Using PBE+D3(BJ) in VASP, we look for the pressure that brings the lattice parameter a of Al2SeS (P-6m2) to 3.5605 Å, within 0.0040 Å. Only the settings 0, 1, 2 and 4 GPa are available for runs.

We start at 0 GPa, which gives 3.6362 Å.
The current value is too high. It is known that pressure usually shortens the lattice parameters, so 2 GPa is the sensible next step. The run at 2 GPa gives 3.5968 Å.
Drawing a straight line through the last two results puts the target at roughly 3.8 GPa. We therefore run at 4 GPa, the closest setting available, and get 3.5621 Å.
That is within the tolerance, and the search is complete.